Target: density of 5.4 g/cm³ (tolerance 0.2 g/cm³). Candidates: 12 crystals of three elements. Method: r2SCAN, VASP, one candidate per run.

Mean atomic mass of the candidates, known in advance:

| candidate | structure | mean atomic mass (u) |
|---|---|---|
| InB3As4 | Amm2 | 56 |
| InH3O3 | R-3 | 24 |
| GaIn3As4 | P-4m2 | 89 |
| TaCuN2 | R-3m | 68 |
| ScAl7N8 | P3m1 | 22 |
| GaAl3N4 | Cm | 26 |
| Y3AlN4 | Pm | 44 |
| Na2ICl | R-3m | 52 |
| NaInTe | P-6m2 | 88 |
| GaAlN2 | P-4m2 | 31 |
| TaCN | P4/nmm | 69 |
| Ag2IBr | P4/mmm | 106 |

Trend used for selection, valid for crystals of three elements: a higher mean atomic mass usually goes with a higher density, according to earlier results.

The first candidate is GaAl3N4. Its density is 4.0 g/cm³. This is too low, so a crystal with a higher mean atomic mass is next: Y3AlN4, with 44 u. It gives 4.6 g/cm³. A straight line through the last two results puts the target at a mean atomic mass of about 68 u. Of the candidates left, TaCuN2 comes nearest, at 68 u, and it gives 9.1 g/cm³. Linear estimate from the last two results: mean atomic mass ≈ 48 u. Nearest remaining candidate: Na2ICl (52 u), result 3.1 g/cm³. Fitting a straight line to the last two points gives a mean atomic mass of about 58 u. InB3As4, at 56 u, is the nearest match left. It yields 5.4 g/cm³. The result matches 5.4 g/cm³, so this crystal is the one sought. The search ends after five runs.